We calculate the minimum direct gap of NaLiNb2O6 (R3) with HSE06@PBE in GPAW 26.7.0 at several values of the pressure until it equals 5.131 eV within 0.008 eV. The crystal structures were relaxed beforehand with PBEsol. Runs are possible only at 0, 2, 4 and 8 GPa.

A first run at 0 GPa yields 5.097 eV. With the extreme setting the value is too low, which leaves settings on one side only. 4 GPa comes next and gives 5.168 eV. A straight line through the last two runs reaches the target near 1.9 GPa. The nearest available setting, 2 GPa, gives 5.130 eV. This lies within the tolerance. Done after three runs.

The table lists every run above in order of execution.

<table>
<tr><th>pressure (GPa)</th><th>minimum direct gap (eV)</th></tr>
<tr><td>0</td><td>5.097</td></tr>
<tr><td>4</td><td>5.168</td></tr>
<tr><td>2</td><td>5.130</td></tr>
</table>